This search looked for the strain along [111] under uniaxial stress that gave BaSrTi2O6 (Fm-3m) a density of 5.695 g/cm³, within 0.007 g/cm³. The density was calculated with PBEsol, using VASP 6.6.1. We were able to run the calculations at -4.5, -3, -1.5 and 0 % and at no other settings.

The first setting tried was 0 %, and the result was 5.646 g/cm³.

At this point the value was too low. From physics, stretching a crystal usually lowers its density. Following this, -1.5 % was run next and gave 5.692 g/cm³. As this was close enough to 5.695 g/cm³, the search was finished.